The question considered here is which of 12 crystals that contain zinc has a formation energy of -0.5179 eV/atom, within 0.0300 eV/atom. The formation energy is calculated for one candidate at a time with rVV10 in VASP. Listed below is the volume per atom of each candidate, as found in earlier calculations.

| candidate | structure | volume per atom (Å³) |
|---|---|---|
| ZnAl2P2I2 | R3m | 27.59 |
| ZnSnSeS | Pmc2_1 | 27.51 |
| ZnSnS2 | P-6m2 | 27.94 |
| ZnSnO2 | P4/nmm | 15.69 |
| ZnFeO2 | P4mm | 11.03 |
| ZnCuO2 | P4mm | 12.48 |
| ZnCoSe2 | P-4m2 | 21.88 |
| ZnSnS2 | Pm | 25.93 |
| ZnS | R3m | 20.34 |
| ZnS | zinc blende | 20.33 |
| ZnPbO2 | P4mm | 16.60 |
| ZnS | P3m1 | 20.34 |

For crystals that contain zinc, previous results indicate that the formation energy is mostly higher where the volume per atom is larger. The choice of the next candidate is based on this trend.

The first candidate is ZnS (R3m), for which the formation energy comes out as -0.9156 eV/atom. Since the value is too low, ZnSnSeS is calculated next, its volume per atom (27.51 Å³) being larger. The result is -0.5068 eV/atom. This crystal is the one sought, and the search concludes after two runs.